Finding the biaxial strain in the (110) plane that gives AlN (rock salt) the wanted band gap

At which biaxial strain in the (110) plane does the band gap of AlN (rock salt) reach 3.640 eV, within 0.050 eV? I ran RPBE calculations in Elk 10.4.9 to find out. All structures come from an earlier relaxation with r2SCAN. The runs are limited to the following settings: -4.5, -3, -1.5 and 0 %.

First run at 0 %: 4.736 eV. The value from the first run is too high, and that run used the end setting of the range. So the only settings worth trying are on the opposite side. With -1.5 % the result is 4.566 eV. The last step went the right way but not far enough, so next is -4.5 %, further on. It gives 3.640 eV. That is within the tolerance, so the search stops here.

Here are all the runs described above, in the order they were made.

\begin{tabular}{lr}
\hline
strain (\%) & band gap (eV) \\
\hline
0 & 4.736 \\
-1.5 & 4.566 \\
-4.5 & 3.640 \\
\hline
\end{tabular}